Target: a maximum zone-centre phonon frequency without LO shift of 244.5 cm⁻¹, within 9.0 cm⁻¹, among 11 crystals that contain selenium. Candidates are calculated sequentially with PET-MAD-S 1.6 in UPET.

Each candidate's mean atomic mass has already been determined and is shown in the following table.

```
candidate    structure  mean atomic mass (u)
Hg10TeSe8S          Cm                139.87
Be2Cd3Se4S       I-4m2                 70.32
Rb5NaSe3         P-62m                 76.36
MoTe2Se9          Cmmm                 88.49
Ba3SeS2          P-3m1                 92.51
Cd5Te2Se2S         R3m                100.73
ZnCdSe2            R3m                 83.93
MgCdSe2         P6_3mc                 73.66
ZnHgSeS            R3m                 94.25
PdSe         NiAs type                 92.70
ScAlCu2SeS3         P1                 46.77
```

Among crystals that contain selenium, a higher mean atomic mass has mostly gone with a lower maximum zone-centre phonon frequency without LO shift in earlier results. The search uses this to decide which candidate to try.

For the first candidate, ZnCdSe2, the result is 208.7 cm⁻¹. Since the value is too low, Rb5NaSe3 is tried next because of its lower mean atomic mass of 76.36 u. Its result is 234.5 cm⁻¹. The last two results, joined by a straight line, indicate a mean atomic mass of around 73.43 u. The closest candidate still available is MgCdSe2 (73.66 u). Its result is 322.9 cm⁻¹. After three runs, the workflow stops without finding a suitable crystal. The rule that guided the search, taken together with the values obtained, places the required mean atomic mass between 73.66 u and 76.36 u. No untried candidate lies within that interval. The nearest value came from Rb5NaSe3, with 234.5 cm⁻¹.